Searching crystals that contain nickel for a wanted density

Which of 14 crystals that contain nickel has a density of 15.7 g/cm³, within 0.3 g/cm³? To answer this, we run SevenNet-0 calculations in SevenNet, one candidate at a time. Each candidate comes with a known mean atomic mass, listed in the table below.

| candidate | mean atomic mass (u) |
|---|---|
| NiMo (WC type) | 77.32 |
| MnFe2Ni2Pt3 (Cmmm) | 108.66 |
| NiPd (Pmmn) | 82.56 |
| RbFeNiAs2 (I-4m2) | 69.97 |
| ZrNiP2 (P4/nmm) | 52.97 |
| NiCu (P4/nmm) | 61.12 |
| Nb5VNi2 (P-4m2) | 79.11 |
| NiCu (CsCl type) | 61.12 |
| Zr3Ti3Al2Ni (Amm2) | 58.88 |
| ZnNi3B (Pm-3m) | 50.45 |
| NiRh (WC type) | 80.80 |
| Ni3RuSi4 (R3) | 48.69 |
| YCo4Ni (P-6m2) | 63.89 |
| Ni2AuIr (Pmmm) | 126.64 |

For crystals that contain nickel, earlier results link a higher mean atomic mass to a higher density in most cases, and this guides the choice.

We start with MnFe2Ni2Pt3, whose density comes out at 14.0 g/cm³. Since the last value is too low, the next candidate is Ni2AuIr, with a higher mean atomic mass of 126.64 u. We obtain 15.7 g/cm³. This matches 15.7 g/cm³ within the tolerance, so the search ends here after two runs.